# Substitution energy of antimony-doped crystals: locating a target value

Problem: which of 14 antimony-doped crystals has a substitution energy of 5.94 eV, within 0.20 eV? The substitution energy is calculated with PBEsol in the unnamed code, one candidate at a time. For each candidate, the change in volume per atom is already available from previous calculations:

```
candidate   crystal structure                                                               defect  change in volume (%)
Ta5Si3                 I4/mcm                                           Sb-doped, cell of 32 atoms                 1.553
Zr2TaNb5N5               Pmm2                                           Sb-doped, cell of 26 atoms                 2.425
Mg3Zn3SeS5               P3m1                                           Sb-doped, cell of 48 atoms                 2.509
Zn3HgS4                 P-4m2  Sb-doped, +1.2% biaxial strain in the (001) plane, cell of 32 atoms                 1.992
Si5Ge7                     C2                                           Sb-doped, cell of 36 atoms                 1.279
SiGe3Sn2                 P3m1                                           Sb-doped, cell of 24 atoms                 2.524
SiGe3O8                  C2/m                                           Sb-doped, cell of 48 atoms                 4.247
Si9Sn                     R3m                                           Sb-doped, cell of 40 atoms                −0.150
WMoN2                  Pmc2_1                                           Sb-doped, cell of 32 atoms                 2.811
HfSn3SeS7                 R3m                                           Sb-doped, cell of 48 atoms                −0.156
CdHgTeS                   R3m                                           Sb-doped, cell of 28 atoms                −0.371
TiTaSi4                  Amm2                                           Sb-doped, cell of 30 atoms                 2.837
BP                   wurtzite                                           Sb-doped, cell of 72 atoms                 1.295
Cu3AsSe4                I-42m                                           Sb-doped, cell of 32 atoms                 1.063
```

Earlier results for antimony-doped crystals show that those with a larger change in volume per atom mostly have a higher substitution energy. This guides the choice of the next candidate.

Sb-doped CdHgTeS is calculated first and gives 1.29 eV.

The last result is too low, so the next candidate has a larger change in volume per atom: Sb-doped TiTaSi4, with 2.837 %. It gives 2.26 eV.

To raise the result, Sb-doped SiGe3O8 is taken next, with a larger change in volume per atom of 4.247 %. It gives 5.88 eV.

The result is within the tolerance, so this is the crystal that was looked for.